The aim is to find which of 10 films that contain mercury has a surface energy of 0.283 J/m², within 0.010 J/m². The surface energy is calculated for one candidate at a time with PET-OMat-S+D3(BJ) in UPET 0.3.1. The table below lists the mean nearest-neighbour distance of every candidate, taken from earlier calculations.

| candidate | crystal structure | film | mean nearest-neighbour distance (Å) |
|---|---|---|---|
| Be2CdHgS4(11-20) | P3m1 | 5.6 Å | 2.21 |
| HgSe(110) | zinc blende | 11.1 Å | 2.64 |
| ZnCd2Hg3Te3S3(010) | Cm | 6.5 Å | 2.53 |
| ZnHg2SeS2(11-20) | P3m1 | 10.4 Å | 2.45 |
| Hg5Te3Se2(100) | C2 | 20.5 Å | 2.67 |
| CdHgSeS(11-20) | R3m | 4.2 Å | 2.51 |
| ZnHgO2(11-20) | P3m1 | 5.0 Å | 1.94 |
| Hg2P3Cl(001) | C2/c | 15.0 Å | 2.42 |
| ZnHgS2(11-20) | P3m1 | 3.9 Å | 2.32 |
| CdHg2Te3(010) | Imm2 | 6.9 Å | 2.80 |

For films that contain mercury, earlier results show that a larger mean nearest-neighbour distance mostly goes with a lower surface energy, and the choice of candidates followed this trend. Starting with ZnHg2SeS2(11-20), the calculated surface energy is 0.325 J/m². Too high, so a crystal with a larger mean nearest-neighbour distance is tried: ZnCd2Hg3Te3S3(010), at 2.53 Å, which gives 0.371 J/m². The result of ZnCd2Hg3Te3S3(010) goes against the rule of thumb and lies further from the target, so the mean nearest-neighbour distance does not explain everything. The search continues. Since the value is too high, the next candidate is Hg5Te3Se2(100), with a larger mean nearest-neighbour distance of 2.67 Å. Its result is 0.369 J/m². The value lies above the target. The next candidate, CdHg2Te3(010), has a larger mean nearest-neighbour distance of 2.80 Å and gives 0.289 J/m². The search stopped here, since this crystal gives the required value within the tolerance.